Finding the strain along [010] under uniaxial stress that gives Al2Ru (Fddd) a target density

The target is a density of 6.324 g/cm³ for Al2Ru (Fddd), with a tolerance of 0.006 g/cm³, and the setting to be varied is the strain along [010] under uniaxial stress. The calculations are done with PBEsol in the unnamed code. It should be kept in mind that the runs are restricted to the settings -1.5, -0.75, 0, +0.75 and +1.5 %.

At +0.75 %, the first run gives a value of 6.232 g/cm³. Stretching a crystal usually lowers its density, as is known from physics. With the current value too low, this fixes the side on which the next setting lies, and -0.75 % was therefore run. Its result was 6.294 g/cm³. The last two runs define a straight line that crosses the target at about -1.48 %. Of the available settings, -1.5 % is closest, and it yields 6.326 g/cm³. This is close enough to the target to end the search, which took three runs in total.